## Finding the strain along [0001] under uniaxial stress that gives Ga7Sb4P3 (R3m) the wanted mean nearest-neighbour distance

Calculations with SIESTA 5.4.2 at the BLYP+D3(BJ) level are employed to determine the strain along [0001] under uniaxial stress at which the mean nearest-neighbour distance of Ga7Sb4P3 (R3m) equals 2.5056 Å within 0.0010 Å. It should be kept in mind that the available settings are limited to -1, 0, +1 and +2 %.

The search begins at 0 %, where the result is 2.4917 Å. The result so far was too low, and since stretching a crystal usually moves its atoms apart, the next run used +1 %, which gave 2.4989 Å. Drawing a straight line through the last two points suggests roughly +1.9 %, so the run is made at the nearest setting, +2 %, which yields 2.5062 Å. This value is within the tolerance of the target, so no further runs were needed, and the search was complete after three runs.